At which isotropic strain does the pressure of CsPbI3 (cubic perovskite) reach 3.6 GPa, within 0.2 GPa? Calculations with r2SCAN in the unnamed plane-wave code answer this. Calculations are available only at the following settings: -4.98, -3.09, -2.87 and -0.44 %.

We start at -3.09 % and obtain 1.9 GPa. The value so far is too low. Since compressing the lattice raises the pressure, the next setting should lie on the side this indicates, so we try -4.98 %. It gives 3.6 GPa. With this, the target of 3.6 GPa is met within the tolerance, and the search is complete.